This search varies the biaxial strain in the (001) plane for Hf2SiGeO8 (P-4m2) until its band gap comes within 0.006 eV of 4.944 eV. Each run uses G0W0@PBEsol in VASP. All structures were relaxed with PBEsol before these calculations. Runs are possible only at 0, +0.5, +1 and +1.5 %.

A run at 0 % opens the search with 4.963 eV. The opening run takes an extreme setting. Its value comes out too high, so only the settings on one side stay in play. Next is +1 %, which gives 4.890 eV.

With the target between the values at 0 % and +1 %, the next setting is +0.5 %, between the two. It yields 4.933 eV. The target, 4.944 eV, falls between two neighbouring settings, 0 % and +0.5 %. Neither result lies within the tolerance, so no setting fits. +0.5 % comes nearest with 4.933 eV. By linear interpolation, the target corresponds to about +0.32 %.